## Searching among crystals that contain zirconium for a given formation energy

Calculations with r2SCAN, carried out in VASP for one candidate after another, are used to find which of 13 crystals that contain zirconium has a formation energy of -3.5919 eV/atom within 0.1000 eV/atom.

Values of the mean nearest-neighbour distance, known from earlier calculations, are available for all candidates and are gathered below.

```
candidate   structure  mean nearest-neighbour distance (Å)
ZrHf2TiN4       I-4m2                                 2.22
Zr3O             R-3c                                 2.27
ZrHf3N4          C2/m                                 2.25
ZrSnSe4           I-4                                 2.55
ZrHfTi2O8        Pmmm                                 2.00
Zr2As3PS12         Pm                                 2.16
ZrHfTi2O8          P2                                 1.95
ZrHf2NbN4      P4/mmm                                 2.23
ZrC         rock salt                                 2.36
ZrSn2Pb3O9       Amm2                                 2.11
MgZr             R-3m                                 3.07
ZrSiO4          P-6m2                                 1.70
Zr3V2N5          Immm                                 2.21
```

Previous results for crystals that contain zirconium indicate that a larger mean nearest-neighbour distance mostly comes with a higher formation energy. Candidates are chosen with this in mind. A first calculation, for ZrHf2TiN4, yields a formation energy of -1.9672 eV/atom. Being too high, the value points to a smaller mean nearest-neighbour distance. Accordingly, ZrHfTi2O8 (P2) (1.95 Å) is calculated next, giving -3.5626 eV/atom. With this result inside the tolerance, the search among the crystals stops here.